The task is to find the pressure at which the mean nearest-neighbour distance of GaCuO2 (Cmc2_1) reaches 1.8502 Å, within 0.0010 Å. This is answered by calculations with PBEsol in VASP. Runs are possible at 0, 2.5, 5, 7.5 and 10 GPa, and at no intermediate or other setting.

A first run is made at 0 GPa. It gives 1.8760 Å.

It is known that pressure usually brings the atoms closer together. As the value so far is too high, the next setting lies on the side this indicates, and the run at 5 GPa gives 1.8620 Å.

The straight line through the two most recent results meets the target at roughly 9.2 GPa. At 10 GPa, the nearest setting available, the result is 1.8503 Å.

This result is acceptable within the tolerance, which ends the search.